**Finding the number of layers that gives In2SeS (P3m1) the wanted band gap**

We want to know at what number of layers the band gap of In2SeS (P3m1) comes to 0.832 eV, give or take 0.040 eV. To find out, we run PBE+D3(BJ) in GPAW. You can pick from 1, 2, 3 and 4 layers, and no other settings are possible for the runs.

The first setting is 1 layer, which gives 1.718 eV. The first run, at the outermost setting, gave a value that is too high. With that, the search can only move in one direction. Next comes 3 layers, with a result of 0.934 eV. Still short of the target, though moving the right way. At 4 layers, further along, the result is 0.821 eV. That is close enough to 0.832 eV, and the search ends after three runs.